This section searches for the biaxial strain in the (001) plane that gives Mg3ZnO4 (Pm-3m) a minimum direct gap of 6.134 eV, with a tolerance of 0.010 eV. All runs use PBE0@PBE, as implemented in GPAW 26.7.0. The crystal structures were relaxed beforehand with PBEsol. Calculations are available only at -3, -2, -1 and 0 %.

A first calculation at 0 % gives 5.858 eV.
Settings on only one side remain after the first run, at an extreme setting, returned a value that is too low. Running -1 % next gives 5.947 eV.
A linear estimate from the last two runs places the target near -3.1 %. The closest setting that can be run is -3 %, and it gives 6.132 eV.
The result lies within the tolerance, so the search stops here.

All runs from this section are summarized below in chronological order.

| strain (%) | minimum direct gap (eV) |
|---|---|
| 0 | 5.858 |
| -1 | 5.947 |
| -3 | 6.132 |